The objective was a volume per atom of 8.418 Å³, within 0.600 Å³, from one of 10 crystals of two elements. Candidates were calculated one after another in the unnamed plane-wave code with PBEsol.

The candidates and their known mean atomic mass were as follows.

\begin{tabular}{lrr}
\hline
candidate & structure & mean atomic mass (u) \\
\hline
Al3W2 & I4/mmm & 89.7 \\
Sc3S2 & R-3m & 39.8 \\
Mn8Cr & I4/mmm & 54.6 \\
LiC6 & P6/mmm & 11.3 \\
Ag3Sn & I4/mmm & 110.6 \\
SrSn3 & Cu3Au type & 110.9 \\
Lu5Sn3 & P6\_3/mcm & 153.9 \\
VCd3 & I4/mmm & 97.0 \\
NbMo3 & Cmmm & 95.2 \\
HfCd & P4/nmm & 145.4 \\
\hline
\end{tabular}

Earlier results for crystals of two elements showed that those with a higher mean atomic mass mostly had a larger volume per atom. This trend was used to choose the next candidate.

Ag3Sn was calculated first. Its volume per atom came out at 18.197 Å³. Too high. The next candidate, Sc3S2, had a lower mean atomic mass (39.8 u) and gave 18.875 Å³. Against expectation from the mean atomic mass, the result for Sc3S2 moved away from the target. The search was continued. With the result too high, the search moved to a lower mean atomic mass: LiC6 (11.3 u), which gave 8.386 Å³. The result met the target of 8.418 Å³ within the tolerance, so this was the crystal being sought.